Among 11 point defects in crystals that contain carbon, one with a change in volume per atom of −0.496 %, within 0.100 %, is sought. Calculations use PET-OMAD-S+D3(BJ) in UPET, for one candidate at a time.

The table below gives the distance to the site's neighbours of every candidate. These values come from earlier calculations.

```
candidate  crystal structure                      defect  mean distance to neighbours (Å)
SiC                     P3m1   N-doped, cell of 40 atoms                            1.902
SiSnC2                  P3m1                     12.5% B                            1.837
GeC                     P3m1   B-doped, cell of 30 atoms                            1.732
Si5SnC6                   R3   N-doped, cell of 24 atoms                            1.968
GeSiC2                 P-6m2   N-doped, cell of 36 atoms                            1.802
Mg2C            antifluorite  Ga-doped, cell of 24 atoms                            2.246
Si7Ge6C                   R3  Al-doped, cell of 28 atoms                            2.407
Si7Ge2C3                  Cm  Bi-doped, cell of 36 atoms                            2.578
Ti4GeC3                P-43m  Sb-doped, cell of 32 atoms                            2.531
Ta2NbVC2                P3m1                      25% Ti                            2.100
TiSiC2                P6_3mc                    12.5% Sb                            2.087
```

The choice follows a trend seen in earlier results for point defects in crystals that contain carbon. Those with a larger distance to the site's neighbours mostly have a larger change in volume per atom.

1. The search begins with B-doped GeC, which gives a change in volume per atom of −2.952 %.
2. Too low. The next candidate should have a larger distance to the site's neighbours. TiSiC2 with 12.5% Sb, at 2.087 Å, gives 2.568 %.
3. A linear estimate from the last two results points to a distance to the site's neighbours near 1.890 Å. The closest remaining candidate is N-doped SiC (1.902 Å). Its result is −0.506 %.

This is the crystal that was sought.